# The minimum direct gap of Na2Pb2I3Cl3 (P-4m2) as a function of pressure: locating a target value

For Na2Pb2I3Cl3 (P-4m2), we look for the pressure that gives a minimum direct gap of 3.43 eV, accepting a deviation of 0.01 eV. The runs are done with GPAW 26.7.0 at the PBE0@PBE level. Structural relaxation was done beforehand, with PBE. No settings other than 0, 0.5, 1 and 2 GPa can be used for a run.

Run 1 is made at 0 GPa. Result: 3.63 eV. Because the opening run was made at an extreme setting and already gave a value that is too high, the search can only move in one direction. We continue with 1 GPa, which yields 3.54 eV.

A straight line through the two latest points gives about 2.22 GPa. We run the nearest available setting, 2 GPa, and get 3.44 eV. That is close enough to the target, and no further run is needed.